The task: find which of 12 sheets that contain tantalum reaches a density of states near the Fermi level of 0.478 states/eV per atom, within 0.010 states/eV per atom, calculating one candidate at a time with PBE+D3(BJ) in GPAW. For each candidate, the mean nearest-neighbour distance is known from earlier calculations:

```
candidate             form  mean nearest-neighbour distance (Å)
Ta2Mo2Te5Se3  single layer                                2.677
ZrHfTaS6      single layer                                2.502
TiTaSe2S2         2 layers                                2.480
TaAsBr        single layer                                2.613
TaVTe4        single layer                                2.726
HfTaTe2Se2        2 layers                                2.682
Ta2SiS2       single layer                                2.505
Ta2PdS6       single layer                                2.409
ZrHf2TaSe8    single layer                                2.640
TaBiSe2S2         2 layers                                2.548
HfTaSe4           3 layers                                2.615
Ta3Br8            2 layers                                2.627
```

The choice is guided by earlier results for sheets that contain tantalum: where the mean nearest-neighbour distance is larger, the density of states near the Fermi level is mostly higher as well. The first result, for TaVTe4, is 0.507 states/eV per atom. The value is too high, so HfTaTe2Se2 is tried next for its smaller mean nearest-neighbour distance of 2.682 Å. It gives 0.494 states/eV per atom. Through the last two results, a straight line meets the target near a mean nearest-neighbour distance of 2.628 Å. Ta3Br8, with 2.627 Å, is closest of those left and gives 0.478 states/eV per atom. This is the crystal that was looked for, and the search ends.